The aim is a shortest interatomic distance of 2.536 Å for CdS (zinc blende), within 0.001 Å. The uniaxial strain along z required is searched for with r2SCAN in the unnamed code. Calculations are available for -3, -2.5, -2, -1.5, -1, -0.5 and 0 % only.

At 0 %, the first run yields 2.545 Å. It is known that stretching a crystal usually moves its atoms apart. As the current value is too high, -0.5 % is run next and gives 2.541 Å.

The target is estimated at about -1.12 % by a straight line through the last two points. A run at -1 %, the nearest available setting, gives 2.537 Å. The target of 2.536 Å is met within the tolerance, and the search is stopped.